This section seeks the strain along [0001] under uniaxial stress for which WC (WC type) attains a product of resistivity and mean free path of 22.87 ×10⁻¹⁶ Ω m², allowing a deviation of 0.30 ×10⁻¹⁶ Ω m². The product of resistivity and mean free path is calculated with PBE using VASP 6.6.1. Runs were possible at -2.4, -1.2, 0, +1.2 and +2.4 % only, and the discussion below is confined to these settings.

As a starting point, the calculation at 0 % gives 25.69 ×10⁻¹⁶ Ω m².

This value is above the target, and a single run does not reveal in which direction the setting should change. A second calculation is therefore made at -2.4 %, giving 22.87 ×10⁻¹⁶ Ω m².

The result agrees with the target of 22.87 ×10⁻¹⁶ Ω m² to within the tolerance, so no further runs are required.